# Screening crystals of four elements by maximum atomic spin moment

For 11 crystals of four elements, a maximum atomic spin moment of 3.3 μB is sought, within 0.2 μB. One candidate at a time is calculated, using PBE in SIESTA 5.4.2. Earlier work provides volume per atom for each candidate, as listed in the following table.

| candidate | volume per atom (Å³) |
|---|---|
| NiH2SeO5 (C2/c) | 10.56 |
| MnTl2CoBr6 (P-3m1) | 29.90 |
| MnCo4Pd2Pt (Pmmm) | 13.14 |
| ZnCu2SiO4 (P-3m1) | 11.16 |
| MnCu2SnS4 (I-42m) | 20.85 |
| MnZnAlCu (P4mm) | 13.08 |
| Sr2NiIrO6 (I4/m) | 12.44 |
| Ba2NbFeO6 (P4/mmm) | 13.82 |
| SrRu2PbO6 (I-42m) | 12.61 |
| Li3AlNi3O8 (R-3m) | 9.11 |
| ScTiSb2O6 (Pmm2) | 14.12 |

It has been found for crystals of four elements that, where the volume per atom is larger, the maximum atomic spin moment is mostly larger as well. This guides the search.

1. The first choice is SrRu2PbO6, with a result of 1.2 μB.
2. The result is too low. A larger volume per atom is therefore sought. MnCu2SnS4 is chosen (20.85 Å³), and it gives 4.4 μB.
3. Too high a value is found. Next comes Ba2NbFeO6, whose volume per atom is smaller, at 13.82 Å³. The result is 3.6 μB.
4. The result is too high. A smaller volume per atom is therefore sought. MnZnAlCu is chosen (13.08 Å³), and it gives 2.7 μB.
5. Too low a value is found. Next comes MnCo4Pd2Pt, whose volume per atom is larger, at 13.14 Å³. The result is 3.4 μB.

This is the crystal that was looked for, and the search ends.